Here the task is to find which thickness of a film with (11-20) faces gives Ga3SbAs2 (P3m1) an ionisation energy of 5.22 eV, within 0.02 eV, and HSEsol calculations in the unnamed code do the work. Before any of this, the structures had been relaxed with a different method, PBE. Keep in mind, though, that runs are possible at 4.2, 6.3, 8.4 and 10.4 Å and nowhere in between.

We start at 10.4 Å, which gives 5.18 eV. An extreme setting was tried first, and its value is too low. The search therefore moves to the remaining side, starting with 6.3 Å, which yields 5.30 eV. So the target lies between the results at 6.3 Å and 10.4 Å, and the next run goes at 8.4 Å, in between. It gives 5.23 eV. This lands close enough to 5.22 eV, so we are done after three runs.